At which biaxial strain in the (001) plane does the density of CrSi (P2_13) come to 5.468 g/cm³, to within 0.010 g/cm³? Calculations with r2SCAN in VASP 6.6.1 are used to find out. Only the settings 0, +1, +2 and +3 % can be run.

A first calculation at +3 % yields 5.399 g/cm³. Stretching a crystal usually lowers its density, and the value so far is too low. The next run accordingly uses +1 % and yields 5.544 g/cm³. A straight line through the last two runs reaches the target at about +2.0 %. The nearest available setting is +2 %, which gives 5.469 g/cm³. This is within the tolerance, and the search ends.